Which of 12 crystals that contain gold reaches a mean nearest-neighbour distance of 2.8485 Å, within 0.0200 Å? We answer by computing candidates in turn with PET-OMat-S in UPET 0.3.1. The table below lists the known mean atomic mass of each candidate.

| candidate | structure | mean atomic mass (u) |
|---|---|---|
| Li3Au | P4/mmm | 54.4 |
| CdAg2Au | P3m1 | 131.3 |
| In2Ni6CuAu3 | Pmm2 | 103.0 |
| Cs2InAuBr6 | Fm-3m | 105.7 |
| Sr3Au2 | R-3 | 131.4 |
| CuAuPd | P2/m | 122.3 |
| AlAuO2 | P6_3/mmc | 64.0 |
| InAu2PdSn4 | P2/m | 136.3 |
| InCuAu | P-6m2 | 125.1 |
| MnBe3CdAu3 | R3 | 98.2 |
| AgAu2Sn | Heusler | 155.1 |
| La2AuPt3Si4 | Amm2 | 117.2 |

In earlier results for crystals that contain gold, a higher mean atomic mass usually accompanies a larger mean nearest-neighbour distance. Candidates are chosen with this in mind.

We start with In2Ni6CuAu3, which gives 2.5205 Å. The result is too low. We therefore pick a crystal with a higher mean atomic mass: InAu2PdSn4, at 136.3 u. It gives 2.7886 Å. Fitting a straight line to the last two results gives a mean atomic mass of about 143.7 u. Of the candidates left, AgAu2Sn lies closest with 155.1 u. The calculation returns 2.9534 Å. The search ends without a match. The results so far and the search rule place the wanted crystal at a mean atomic mass between 136.3 u and 155.1 u. No untried candidate has a mean atomic mass in that range. The closest result was that of InAu2PdSn4, at 2.7886 Å.